## LiNbO2 (P6_3/mmc): choosing the strain along [11-20] under uniaxial stress to obtain a given density

Calculations with VASP 6.6.1, using MS0, are employed to determine the strain along [11-20] under uniaxial stress at which the density of LiNbO2 (P6_3/mmc) equals 5.89 g/cm³ to within 0.01 g/cm³. Calculations are, however, available only at -3, -2, -1 and 0 %, so the answer must be drawn from these settings alone.

We begin at −1 %, which gives 5.82 g/cm³. Because stretching a crystal usually lowers its density, a value that is too low indicates which side of the range to explore. The next run, at −3 %, yields 5.89 g/cm³. The target of 5.89 g/cm³ is reached at −3 %, with a value of 5.89 g/cm³, after two runs.